Target: an elastic constant C11 of 68 GPa, within 5 GPa, among 9 crystals of space group P4mm that contain selenium. Candidates are computed in turn with PBEsol in VASP 6.6.1. The table lists the formation energy of each candidate, as known from earlier calculations.

```
candidate	formation energy (eV/atom)
NaLiCu2Se2	-0.6209
Na2Ag2TeSe	-0.5499
TiPbSeO2	-1.8425
Li2Ag2TeSe	-0.5760
Sr2Cu2SeSF2	-2.0938
WSeO6	-1.1503
Li2Cu2TeSe	-0.5882
K2Ag2TeSe	-0.6112
Cu2Ag2TeSe	-0.0136
```

Among crystals of space group P4mm that contain selenium, those whose formation energy is higher have mostly shown a lower elastic constant C11 in earlier results. The search uses this as a guide.

Li2Cu2TeSe comes first. Its elastic constant C11 is 110 GPa.

This is too high. The next candidate should have a higher formation energy. Na2Ag2TeSe, at -0.5499 eV/atom, gives 67 GPa.

With this result the search has found its crystal, after two runs.